For ZrTa4C5 (R-3m), the biaxial strain in the (0001) plane that gives a strain normal to the plane of −1.40 %, within 0.30 %, is sought with PET-OMAD-S calculations in UPET. Runs can be made at -3, -1.5, +1.5 and +3 % and at no other settings.

At −1.5 %, the result is 1.44 %.

It is known that a crystal that is stretched in a plane usually gets thinner across it. With the current value too high, the next setting is +1.5 %, giving −1.37 %. The result lies within tolerance, and the search is complete after two runs.